## Screening crystals that contain barium by formation energy

Among 11 crystals that contain barium, you look for a formation energy of -3.227 eV/atom, with a tolerance of 0.100 eV/atom. The calculations run one by one in VASP 6.6.1 with r2SCAN.

We start from known values. The next table gives the mean nearest-neighbour distance of each candidate from earlier work.

\begin{tabular}{lr}
\hline
candidate & mean nearest-neighbour distance (Å) \\
\hline
Ba2SO (Cc) & 2.66 \\
BaHf2PbO6 (P4/mmm) & 2.24 \\
Ba2TaIrO6 (P4/mmm) & 2.16 \\
Ba3Ca (Cu3Au type) & 4.41 \\
BaPd2Sb2 (P4/mmm) & 2.90 \\
BaPtGe (P2\_13) & 2.69 \\
BaMgI2F2 (Cm) & 2.41 \\
BaCaPd4Sb4 (I4/mmm) & 2.87 \\
Ba2ZnGeO5 (Pmm2) & 2.04 \\
BaHfAl2O6 (R32) & 1.99 \\
BaZrTi2O7 (Imma) & 2.02 \\
\hline
\end{tabular}

For crystals that contain barium, previous calculations show that mean nearest-neighbour distance and formation energy mostly rise together. A larger mean nearest-neighbour distance thus points to a higher formation energy, and we choose accordingly. You start with BaMgI2F2, which gives -2.838 eV/atom. That is too high, so the next candidate has a smaller mean nearest-neighbour distance: Ba2TaIrO6, with 2.16 Å. It gives -2.616 eV/atom. Ba2TaIrO6 goes against the rule of thumb and takes the value further from the target. Clearly the mean nearest-neighbour distance alone does not decide, and you carry on. To bring the value down, you take BaHfAl2O6, with a smaller mean nearest-neighbour distance (1.99 Å), and obtain -3.206 eV/atom. With -3.206 eV/atom, BaHfAl2O6 is close enough to -3.227 eV/atom, and you stop after three runs.